# Selecting from crystals that contain oxygen by band gap

There are 11 candidates, all of them crystals that contain oxygen. We want one with a band gap of 1.157 eV, accurate to 0.090 eV. The calculations use PBEsol+D3, run in GPAW. The geometries used here come from an earlier relaxation with PBEsol. The following table lists the mean atomic mass of each candidate, which is known beforehand.

| candidate | structure | mean atomic mass (u) |
|---|---|---|
| RbLaSn2O6 | P4/mmm | 55.78 |
| KCuH2O2 | C2 | 22.78 |
| Ba2LiInO4 | P4/mmm | 57.55 |
| GaInO3 | C2/m | 46.51 |
| SiGeO4 | P-42_1m | 27.45 |
| Mg4TeO7 | F-43m | 28.07 |
| RbCuH2O2 | C2 | 30.50 |
| CaCO3 | R-3c | 20.02 |
| InAgO | Cmme | 79.56 |
| GeO2 | I4_1/amd | 34.88 |
| Al2GaInO6 | Pm | 33.45 |

For crystals that contain oxygen, earlier results link the mean atomic mass to the band gap. A higher mean atomic mass mostly comes with a smaller band gap. The search follows this trend. The first candidate is InAgO. Its band gap comes out as 0.000 eV. Too low. Next comes Ba2LiInO4, with a lower mean atomic mass of 57.55 u. It yields 1.154 eV. This lies within the tolerance. The search therefore stops at this crystal.